Using PBEsol in VASP, we will calculate the density of states near the Fermi level of 13 crystals of space group Pmm2 one by one until we find one at 0.74 states/eV per atom, allowing a deviation of 0.02 states/eV per atom. Here is the mean nearest-neighbour distance of every candidate, taken from earlier calculations:

\begin{tabular}{lr}
\hline
candidate & mean nearest-neighbour distance (Å) \\
\hline
CuAuPdSn & 2.74 \\
Ti5Nb & 2.67 \\
MgTiPBr & 2.46 \\
Al4NiCuRhRu & 2.53 \\
ScGa2Mo & 2.76 \\
ZrHfTi2Si4 & 2.60 \\
TiHClO & 1.64 \\
Li2TiTa & 2.69 \\
Zn3AsP & 2.45 \\
Nb3GeSnC3 & 2.14 \\
ZrHf2Al & 3.01 \\
GaAl3As4 & 2.46 \\
Ni2Pt2WMo3 & 2.67 \\
\hline
\end{tabular}

What do earlier results for crystals of space group Pmm2 tell us? Mostly, a larger mean nearest-neighbour distance goes together with a higher density of states near the Fermi level, and we will let this guide the choice. The first candidate is Li2TiTa, and its density of states near the Fermi level comes out as 0.68 states/eV per atom. Because the result is too low, we choose ScGa2Mo, whose mean nearest-neighbour distance of 2.76 Å is larger. Its result is 0.70 states/eV per atom. This is too low, so a crystal with a larger mean nearest-neighbour distance is taken next: ZrHf2Al, with 3.01 Å. It gives 0.89 states/eV per atom. After three runs, it is time to take stock. The rule behind the search, together with the results we have, places the wanted mean nearest-neighbour distance between 2.76 Å and 3.01 Å. No candidate that is still untried lies in that range. Of everything computed, ScGa2Mo came nearest, at 0.70 states/eV per atom.